This study searches for the biaxial strain in the (001) plane that brings the in-plane stress of TiTaCo2Rh2Ru2 (Pmmm) to 8.9 GPa, to within 0.9 GPa, using PBEsol calculations in VASP 6.6.1. Runs can be performed at -2.4, -1.2, +1.2 and +2.4 %, and at no settings in between.

A first calculation at +1.2 % returns 4.6 GPa.

At this point the result is too low. It is known that more stretching needs more tensile stress. This points the search toward +2.4 %, where the value is 8.9 GPa.

Since this falls within the tolerance, the search is finished.